Calculations with UPET at the PET-OMAD-S level are used to find the pressure at which BaTiO3 (P4mm) has a density of 6.26 g/cm³ ± 0.02 g/cm³. Runs exist for 0, 2, 4 and 8 GPa only. Other settings are not covered.

The first run, at 0 GPa, gives 6.08 g/cm³. 4 GPa is chosen next. The value so far is too low, and pressure raises the density. The run with 4 GPa gives 6.27 g/cm³. That lies within the tolerance, so no further runs are made.